## Screening films that contain gold for a chosen value of the work function

The task is to find, among 12 films that contain gold, a crystal whose work function is 3.6 eV to within 0.1 eV. Candidates are computed one by one with r2SCAN in VASP 6.6.1. The following table collects the mean nearest-neighbour distance of the candidates, as found in earlier calculations.

\begin{tabular}{lrrr}
\hline
candidate & crystal structure & film & mean nearest-neighbour distance (Å) \\
\hline
LuAu(110) & CsCl type & 9.8 Å & 2.9388 \\
GaAu(100) & Pnma & 12.1 Å & 2.5997 \\
InAuSb2(11-20) & P3m1 & 4.3 Å & 2.6717 \\
LiAu(0001) & – & 10 Å, Au at the surface & 2.5931 \\
Cu3AuSn4(10-10) & P-3m1 & 10.8 Å & 2.5897 \\
AuSn4(001) & Ccce & 9.8 Å & 2.7871 \\
NiAuSn(001) & I4/mmm & 18.8 Å & 2.6691 \\
Ga2Au(111) & antifluorite & 7.0 Å & 2.6128 \\
YAuSn(110) & half-Heusler & 7.0 Å & 2.8600 \\
BaAu2Sn2(100) & P4/nmm & 4.8 Å & 2.8353 \\
ScAuSi(11-20) & P-6m2 & 6.3 Å & 2.5929 \\
BeAu(001) & P2\_13 & 11.6 Å & 2.3985 \\
\hline
\end{tabular}

For films that contain gold, previous results suggest that the work function is mostly smaller where the mean nearest-neighbour distance is larger. The choice is guided by this. We start with BeAu(001), whose work function comes out as 4.8 eV. Too high. The next candidate, AuSn4(001), has a larger mean nearest-neighbour distance (2.7871 Å) and gives 4.4 eV. The result lies above the target. We therefore move to LuAu(110), with a larger mean nearest-neighbour distance of 2.9388 Å, and obtain 3.6 eV. Since the result lies within the tolerance, this is the crystal sought and no further candidates need checking.